**Candidate search for a specified band gap among crystals of space group Cm**

Among 8 crystals of space group Cm, a crystal with a band gap of 1.19 eV, within 0.01 eV, was sought. Candidates were calculated one after another using G0W0@r2SCAN in VASP. Before these calculations, the structures had been relaxed with r2SCAN+D3(BJ). The table below gives the known mean atomic mass of each candidate.

| candidate | mean atomic mass (u) |
|---|---|
| WMo3Se4S4 | 76 |
| WMoS4 | 68 |
| AlIn7S8 | 68 |
| AlIn7Se8 | 91 |
| AlIn7Te8 | 116 |
| WMo3SeS7 | 65 |
| In2TeSe | 109 |
| WMo3Se6S2 | 84 |

The choice was guided by earlier results for crystals of space group Cm: in most of them, a higher mean atomic mass came with a smaller band gap.

1. Starting with AlIn7S8, the result was 2.07 eV.
2. To bring the value down toward the target, AlIn7Te8 was taken next for its higher mean atomic mass of 116 u. The result was 1.19 eV.

Its result lay close enough to the target of 1.19 eV, so this was the crystal that was looked for.